Which pressure puts the lattice parameter a of AlGaPN (P3m1) at 3.463 Å, within 0.006 Å? Calculations with PBEsol in Quantum ESPRESSO 7.5 settle it. Runs are only available at 0, 1.5, 3 and 6 GPa.

Starting at 1.5 GPa: 3.493 Å. Pressure usually shortens the lattice parameters. With the current value too high, that points to 6 GPa, and the run there gives 3.444 Å.

A straight line through the last two runs reaches the target at about 4.3 GPa. The nearest available setting is 3 GPa, which gives 3.476 Å. Neither 3 GPa nor 6 GPa gets within the tolerance of the target, although 3.463 Å lies between their results and no setting exists between them. 3 GPa is closest with 3.476 Å, and interpolating between the two gives about 4.2 GPa.